## Pressure required for a given density of CaBr2 (rutile)

Target: a density of 3.51 g/cm³ for CaBr2 (rutile), within 0.01 g/cm³. Variable: pressure. Method: PBE in SIESTA 5.4.2. Runs are possible only at the following settings: 0, 1, 2 and 3 GPa.

At 0 GPa, the first calculation yields 3.21 g/cm³. So far the result is too low. It is known that pressure raises the density. The next setting is therefore 2 GPa, and it yields 3.42 g/cm³. By a linear estimate through the last two points, the target lies at about 2.9 GPa. The next run uses 3 GPa and yields 3.51 g/cm³. This is within the tolerance of the target, and the search stops after three runs.